The electron affinity of Al4GaAs5 (I-4) depends on the thickness of a film with (100) faces. We look for the setting that gives 4.228 eV, within 0.001 eV. Each run uses PBE in GPAW. We take the structures as relaxed with PBEsol. We restrict the search to the settings we can compute, which are 4.5, 9, 13.5 and 18 Å.

We start at 4.5 Å. The result is 4.434 eV. The first run used a setting at one end of the range and gave a value that is too high. Only settings on one side remain. The next run therefore uses 13.5 Å, which gives 4.228 eV. This meets the target of 4.228 eV. The search ends.